Exercise: which of 11 crystals that contain magnesium has a shear modulus of 100.70 GPa, within 3.00 GPa? The shear modulus is calculated with MACE-MPA-0 in MACE, one candidate at a time. Below, formation energy for each candidate, taken from earlier calculations.

| candidate | formation energy (eV/atom) |
|---|---|
| BaMg4 (I4/mmm) | 0.01 |
| Mg5ZnO6 (P4/mmm) | -2.60 |
| MgPt6PbO8 (Pm-3) | -0.84 |
| MgCdSeS (Pmm2) | -0.98 |
| MgCr4CdSe8 (F-43m) | -0.65 |
| MgAg2SiSe4 (I-4) | -0.53 |
| SrMgTi2O6 (Fm-3m) | -2.97 |
| Mg2ZnCdTe4 (Pm) | -0.69 |
| Mg3CuO4 (Pm-3m) | -2.29 |
| MgZnO2 (P4/mmm) | -2.14 |
| MgNi2Sn (Heusler) | -0.28 |

Earlier results for crystals that contain magnesium show that a higher formation energy mostly goes with a lower shear modulus. This guides the choice.

Calculating MgCr4CdSe8 first yields a shear modulus of 21.37 GPa. The result is below the target, so we move to a lower formation energy and take Mg5ZnO6, at -2.60 eV/atom. Result: 102.68 GPa. This is the crystal sought, found after two runs.